**Which of the crystals of space group R3m has the wanted volume per atom**

Here, 10 crystals of space group R3m are candidates, and the task is to find one whose volume per atom is 23.1 Å³, within 0.8 Å³. Volume per atom is calculated for each in turn with PET-MAD-S 1.6 in UPET 0.3.1. The mean atomic mass of each candidate is already known and is listed below.

\begin{tabular}{lr}
\hline
candidate & mean atomic mass (u) \\
\hline
SnPbP2 & 97.0 \\
Al4P3N & 26.9 \\
YGa2InN4 & 49.9 \\
Si5Ge3 & 44.8 \\
GaAl3As4 & 56.3 \\
Zr2Si3C5 & 32.7 \\
MgCdTeS & 74.1 \\
CdSiN2 & 42.1 \\
MgZn4S5 & 44.6 \\
MgCd3HgTe5 & 120.0 \\
\hline
\end{tabular}

The choice is guided by earlier results for crystals of space group R3m: those with a higher mean atomic mass mostly have a larger volume per atom. The first candidate is SnPbP2, with a volume per atom of 32.1 Å³. Since the result is too high, MgCdTeS is chosen for its lower mean atomic mass (74.1 u). It gives 28.7 Å³. A straight line through the last two results puts the target at a mean atomic mass of about 36.4 u. Of those left, Zr2Si3C5 comes nearest (32.7 u), and it gives 12.8 Å³. Using a straight line through the last two results, the target mean atomic mass is about 59.5 u. Among the remaining candidates GaAl3As4 is closest, at 56.3 u, and yields 22.9 Å³. That value lies within the tolerance, and the search among crystals ends here after four runs.